Runs in UPET 0.3.1 with PET-OMat-S are used to find the pressure at which the lattice parameter a of InCuSn (I4mm) comes to 3.1845 Å, to within 0.0030 Å. The available settings are 0, 1, 2 and 3 GPa, and no others.

The search begins at 0 GPa, which gives 3.2209 Å.

The value so far is too high. Since pressure usually shortens the lattice parameters, the next setting is 1 GPa, on the side this points to. It gives 3.2025 Å.

The last two runs, joined by a straight line, point to about 2.0 GPa. The run is made at 2 GPa, the nearest setting, and gives 3.1854 Å.

That meets the target of 3.1845 Å within the tolerance, so no further runs are needed.